Looking through crystals that contain nitrogen for a target longitudinal speed of sound

We look for a crystal among 9 crystals that contain nitrogen whose longitudinal speed of sound is 7.603 km/s, within 0.200 km/s. The longitudinal speed of sound is calculated with PW91, using VASP 6.6.1, for one candidate after the other.

The following table shows the known mean atomic mass of each candidate.

<table>
<tr><th>candidate</th><th>structure</th><th>mean atomic mass (u)</th></tr>
<tr><td>AlN</td><td>rock salt</td><td>20.49</td></tr>
<tr><td>AlN</td><td>zinc blende</td><td>20.49</td></tr>
<tr><td>AlN</td><td>NiAs type</td><td>20.49</td></tr>
<tr><td>NbN</td><td>rock salt</td><td>53.46</td></tr>
<tr><td>ZrHf3N4</td><td>Pm-3m</td><td>85.34</td></tr>
<tr><td>AlN</td><td>P6_3/mmc</td><td>20.49</td></tr>
<tr><td>InN</td><td>wurtzite</td><td>64.41</td></tr>
<tr><td>AlN</td><td>wurtzite</td><td>20.49</td></tr>
<tr><td>HfN</td><td>rock salt</td><td>96.25</td></tr>
</table>

For crystals that contain nitrogen, a higher mean atomic mass has mostly gone together with a lower longitudinal speed of sound in earlier results, and this helps us decide which candidate to try. A first calculation for ZrHf3N4 gives 6.301 km/s. That is too low. Moving to a lower mean atomic mass, we take InN, whose mean atomic mass is 64.41 u. Its result is 5.380 km/s. The result for InN moved away from the target, against the rule of thumb. So the mean atomic mass is not all that counts. The search goes on. Since the result is below the target, we look for a lower mean atomic mass. AlN (zinc blende), at 20.49 u, gives 10.571 km/s. Drawing a straight line through the previous two points, the target should be near a mean atomic mass of 45.60 u. The nearest remaining candidate is NbN, at 53.46 u, which gives 7.597 km/s. That is close enough to 7.603 km/s, and the search among the crystals is complete.